Search among crystals that contain aluminium for a specified mean nearest-neighbour distance

This entry records the search for a crystal, among 11 crystals that contain aluminium, with a mean nearest-neighbour distance of 2.034 Å, within 0.030 Å. The mean nearest-neighbour distance is calculated with PBEsol in VASP 6.6.1, one candidate at a time.

Each candidate is listed below with its previously known mean atomic mass.

```
candidate             mean atomic mass (u)
Al3In2P5 (R3m)                          47
AlMoN2 (P-3m1)                          38
Al3NO3 (R-3m)                           20
CdAl2O4 (R3m)                           33
Al7SbAs6 (I-4m2)                        54
Al3Cu (P-3m1)                           36
SrLaTiAlO6 (F-43m)                      40
Al6Co2NiCuPt2 (Pmm2)                    66
Al2Ga4SbAs5 (Cm)                        69
AlCoNi4Si4 (Cmmm)                       43
Al3NiCuPt (P4mm)                        66
```

In earlier results for crystals that contain aluminium, those with a higher mean atomic mass have, for the most part, a larger mean nearest-neighbour distance. The selection of candidates takes this into account.

1. The search begins with Al2Ga4SbAs5, for which the calculated mean nearest-neighbour distance is 2.467 Å.
2. With the value too high, AlCoNi4Si4 is chosen next for its lower mean atomic mass of 43 u. The calculation returns 2.370 Å.
3. That is too high, so the next candidate has a lower mean atomic mass: Al3NO3, at 20 u. It gives 1.854 Å.
4. From the last two results, a linear estimate suggests a mean atomic mass of about 28 u. The nearest candidate still available is CdAl2O4, with a mean atomic mass of 33 u. It returns 1.908 Å.
5. Too low. The search turns to SrLaTiAlO6, whose mean atomic mass of 40 u is higher, and finds 2.059 Å.

The result is within the tolerance, and the search ends with this crystal.